The task is to determine the biaxial strain in the (100) plane that brings the density of Ta3S2 (Aem2) to 10.71 g/cm³ ± 0.03 g/cm³, by calculations with CHGNet 0.3.0 in the chgnet package. No setting other than -3, -1.5, 0, +1.5 and +3 % is available for a run.

A first calculation at -1.5 % yields 11.11 g/cm³.

So far the result is too high. It is known that stretching a crystal usually lowers its density. The search therefore moves to +1.5 %, which gives 10.73 g/cm³.

This meets the tolerance. The search is complete.